This memo sets out a search among 12 films that contain selenium for an ionisation energy of 5.447 eV within 0.080 eV, calculating one candidate at a time with HSE06 in VASP 6.6.1. Before these calculations, all structures had been relaxed using PBEsol. Previous calculations provide the band gap for each candidate, as follows.

```
candidate          crystal structure                     film  band gap (eV)
PbSe(001)                  rock salt                   15.4 Å           1.07
Sb4Te3Se3(110)                   P-1                   14.0 Å           0.73
ZnSe(10-10)                        –  10 Å, Se at the surface           2.85
Li2Se(111)              antifluorite                   13.7 Å           4.02
MgCdSeS(11-20)                   R3m                    6.2 Å           3.23
Ba2PbSe3(001)                      –   9 Å, Ba at the surface           1.84
Cd2Hg3Te4Se(100)                Imm2                    9.1 Å           1.56
ZnBe3Se2S2(11-20)                R3m                    9.0 Å           2.98
BaTiSe3(11-20)                  P3m1                    6.8 Å           2.06
Mg5SeS4(11-20)                   R3m                    6.0 Å           3.86
Ga2Cu2Te3Se(110)                   –   8 Å, Se at the surface           1.73
Cd2SeS(11-20)                   P3m1                    6.3 Å           2.86
```

Among films that contain selenium, a larger band gap has generally gone with a higher ionisation energy in earlier results, and the search is steered accordingly.

Starting with Mg5SeS4(11-20), the ionisation energy comes out at 6.635 eV. Being too high, this points towards a smaller band gap. The candidate Ba2PbSe3(001), with a band gap of 1.84 eV, gives 4.079 eV. Next comes MgCdSeS(11-20), chosen for its larger band gap of 3.23 eV because the last result was too low, and it yields 6.604 eV. From the last two results, a linear estimate puts the target at a band gap of roughly 2.59 eV. Among those left, ZnSe(10-10) is nearest with 2.85 eV. It yielded 6.249 eV. The last two results, joined by a straight line, point to a band gap of about 1.99 eV. BaTiSe3(11-20), with 2.06 eV, is the closest remaining candidate and gives 5.464 eV. That matches the target of 5.447 eV, so this is the crystal being looked for.